### Locating a crystal with a set density among crystals that contain zirconium

Among 12 crystals that contain zirconium, one with a density of 12.33 g/cm³ (tolerance 0.30 g/cm³) is sought. Candidates are calculated one by one using PET-OMAD-S in UPET 0.3.1. Values of mean atomic mass, available for all candidates, are given in the following table.

```
candidate,structure,mean atomic mass (u)
ZrNbSiGe,Pmm2,71.21
ZrSn5N8,F-43m,56.92
ZrHf2SiO8,Cm,50.36
ZrSnO4,P-4m2,45.66
ZrAlC2,P4/mmm,35.56
ZrAgSi2,P4/nmm,63.82
Lu3ZrSe4,Pm-3m,116.50
ZrTa3C4,C2/m,85.26
ZrSnS4,Imma,56.36
ZrNb3Mo2N6,P3m1,53.82
ZrHfV2W2,Pmma,123.21
ZrZnH6,R-3m,20.33
```

Earlier results for crystals that contain zirconium show that those with a higher mean atomic mass mostly have a higher density. This guides the choice of candidates.

ZrSnO4 is calculated first and gives 6.68 g/cm³. Too low. Moving to a higher mean atomic mass, Lu3ZrSe4 (116.50 u) is calculated and yields 9.12 g/cm³. This is too low, so a crystal with a higher mean atomic mass is next: ZrHfV2W2, with 123.21 u. It gives 12.09 g/cm³. ZrHfV2W2 meets the target with 12.09 g/cm³, after three runs.